For WSi2 (I4/mmm), the biaxial strain in the (001) plane giving a density of 9.98 g/cm³ within 0.02 g/cm³ is located with PBEsol calculations in GPAW 26.7.0. The accessible settings are limited to -1, -0.5, 0, +0.5 and +1 %.

Starting at 0 %, the result is 9.90 g/cm³. As stretching a crystal usually lowers its density and the result so far is too low, the search moves to -1 %, giving 10.07 g/cm³. From a straight line through the last two results, the target lies at about -0.47 %. We run at -0.5 %, the nearest setting available, and obtain 9.99 g/cm³. The result matches the target of 9.98 g/cm³ within tolerance, and no further runs are needed.

Below, each run is listed in the order in which it was carried out.

| strain (%) | density (g/cm³) |
|---|---|
| 0 | 9.90 |
| -1 | 10.07 |
| -0.5 | 9.99 |